### Finding the strain along [110] under uniaxial stress that gives CdTe (zinc blende) the wanted volume per atom

Here we search for the strain along [110] under uniaxial stress at which the volume per atom of CdTe (zinc blende) equals 34.55 Å³ to within 0.02 Å³, using Stillinger-Weber in LAMMPS. The workflow supports runs at 0, +0.8, +1.6 and +2.4 % and at no other settings.

We start at 0 %, which gives 34.43 Å³. So far the result is too low. We know that stretching a crystal usually gives it more volume, and that points the search toward +0.8 %. The run with +0.8 % gave 34.56 Å³. That is inside the tolerance for a target of 34.55 Å³, so we stop after two runs. For reference, interpolation between the runs gives about +0.738 % for exactly 34.55 Å³.